Finding the strain along [001] under uniaxial stress at which Sc2MnSe4 (spinel) reaches a set volume per atom

Problem: at which strain along [001] under uniaxial stress does the volume per atom of Sc2MnSe4 (spinel) reach 23.307 Å³, within 0.010 Å³? Calculations with PBEsol in Quantum ESPRESSO 7.5 answer this. The setting must be one of -4.5, -3, -1.5 and 0 %, as no other runs are possible.

Run one is made at 0 % and gives 23.541 Å³. Known from physics: stretching a crystal usually gives it more volume. With the current value too high, the search moves to -3 % and obtains 23.387 Å³. Next comes -4.5 %, the available setting nearest to -4.6 %, where a straight line through the last two runs reaches the target. It gives 23.304 Å³. That result is close enough to the target of 23.307 Å³, and the search stops after three runs.